This search looked for the biaxial strain in the (0001) plane at which WMo2 (CdI2 type) had a density of 13.003 g/cm³, within 0.020 g/cm³. All runs used PET-MAD-S 1.6 in UPET 0.3.1. Calculations were possible only at -1, -0.5, 0, +0.5 and +1 %, so the search was restricted to these settings.

We started at 0 %, which gave 13.088 g/cm³. The result was too high, and it is known that stretching a crystal usually lowers its density. The search therefore moved to +0.5 %, which gave 13.007 g/cm³. This met the requirement, and no further runs were made.